## Biaxial strain in the (001) plane as a control on the in-plane stress of GaAs (zinc blende)

Using r2SCAN in VASP 6.6.1, we searched for the biaxial strain in the (001) plane giving an in-plane stress of 1.2 GPa for GaAs (zinc blende), to within 0.2 GPa. Only the settings -2, -1, +1 and +2 % were accessible to the calculations.

The search began at -1 %, with a result of -1.3 GPa. The value was too low. Since more stretching needs more tensile stress, the next run used +2 %, which gave 2.3 GPa. A straight line through the last two runs reached the target at about +1.1 %. The nearest available setting was +1 %, which gave 1.2 GPa. This was within the tolerance, and the search ended after three runs.